### A worked example: setting the density of ReMoSe4 (Cm) through the strain along [100] under uniaxial stress

In this example we ask at which strain along [100] under uniaxial stress the density of ReMoSe4 (Cm) reaches 8.093 g/cm³, within 0.010 g/cm³. We answer the question with calculations using rev-vdW-DF2 in CP2K 2026.2. It should be kept in mind that runs are possible at -3.6, -2.4, -1.2 and 0 % and at no other settings.

The first run, at −1.2 %, gives 8.020 g/cm³.

The current value is too low. From physics we expect the following: stretching a crystal usually lowers its density. Following this, we continue with −3.6 % and obtain 8.156 g/cm³.

If we draw a straight line through the last two runs, it meets the target at roughly −2.5 %. We therefore take the nearest available setting, −2.4 %, and obtain 8.089 g/cm³.

The result meets the target of 8.093 g/cm³ within the tolerance, and no further runs are needed.